Selecting among crystals that contain gallium a crystal with a chosen band gap

The task is to find, among 11 crystals that contain gallium, a crystal whose band gap is 1.29 eV, allowing a deviation of 0.09 eV. We calculate the candidates one after another with PBEsol+D3 in GPAW 26.7.0. All structures had been relaxed beforehand, using r2SCAN.

The table below gives the mean atomic mass of each candidate, which is known in advance.

\begin{tabular}{lr}
\hline
candidate & mean atomic mass (u) \\
\hline
Al3GaAsP3 (Pmm2) & 40 \\
SrGa2Se4 (Cccm) & 78 \\
GaIn5Sb6 (C2/m) & 115 \\
Ga2O3 (C2/m) & 37 \\
Al2GaCd3As3Se3 (Cm) & 77 \\
GaInP2 (P3m1) & 62 \\
AlGa2InO6 (R3) & 38 \\
Al2Ga3In4BSb10 (C2) & 98 \\
Al3GaAs3P (Pm) & 51 \\
GaInAs2 (P3m1) & 84 \\
AgGaS2 (P3m1) & 60 \\
\hline
\end{tabular}

Earlier results for crystals that contain gallium show that those with a higher mean atomic mass mostly have a smaller band gap. We use this trend to guide our choice.

To begin with, we calculate AgGaS2 and find a band gap of 0.79 eV.

This is too low, so we next choose a crystal with a lower mean atomic mass: Al3GaAsP3, whose mean atomic mass is 40 u. It gives 1.32 eV.

Its value matches the target of 1.29 eV within the tolerance, so this crystal is the one we sought.